Among 9 crystals that contain oxygen, we seek one whose density is 3.446 g/cm³ within 0.100 g/cm³, calculating candidates one by one with PBEsol+U in SIESTA.

The table gives the known mean atomic mass of every candidate.

\begin{tabular}{lr}
\hline
candidate & mean atomic mass (u) \\
\hline
MgO (rock salt) & 20 \\
ZrTiO4 (Pmma) & 34 \\
Cr2AgBiO8 (I-4) & 46 \\
Ba2ZrTiO6 (P4mm) & 51 \\
SrSnO3 (I4/mcm) & 51 \\
NiSnBi2O6 (R3) & 69 \\
Rb3TaO8 (I-42m) & 47 \\
ZrHf2TiO8 (C222) & 52 \\
CaTiO3 (R3m) & 27 \\
\hline
\end{tabular}

Earlier results show a trend among crystals that contain oxygen: the mean atomic mass and the density mostly rise together, so a higher mean atomic mass points to a higher density. The candidates are chosen accordingly.

1. ZrHf2TiO8 comes first and gives 6.428 g/cm³.
2. The value is too high, which points to a lower mean atomic mass. The next candidate, CaTiO3 at 27 u, gives 3.893 g/cm³.
3. A linear estimate from the last two results places the target near a mean atomic mass of 23 u. The closest remaining candidate is MgO (20 u), which yields 3.512 g/cm³.

This crystal meets the target of 3.446 g/cm³, so the search ends after three runs.